## Search among crystals of space group R3m that contain oxygen for a target effective electron mass

The aim was to find, among 10 crystals of space group R3m that contain oxygen, one whose effective electron mass is 0.401 mₑ to within 0.020 mₑ. I used PBEsol in Quantum ESPRESSO and calculated one candidate at a time. Earlier calculations give the band gap of all candidates, as listed below.

| candidate | band gap (eV) |
|---|---|
| K3LiNb4O12 | 2.278 |
| ScAlCdO4 | 1.698 |
| MgAlGa3CdO8 | 2.532 |
| ZrHfPb2O6 | 2.983 |
| CsBrO3 | 3.870 |
| ZrHfGe2O6 | 3.522 |
| CsKZnS2O6 | 3.969 |
| CaHfO2F2 | 4.703 |
| ZrHfSn2O6 | 2.630 |
| HfGeO3 | 3.556 |

For crystals of space group R3m that contain oxygen, earlier results indicate that a larger band gap mostly goes with a larger effective electron mass, and I chose the candidates with this in mind.

For the first candidate, CsBrO3, the effective electron mass is 0.898 mₑ. Too high, so I looked for a smaller band gap and took ZrHfSn2O6 (2.630 eV). The result is 0.387 mₑ. This crystal meets the target of 0.401 mₑ, and I ended the search here.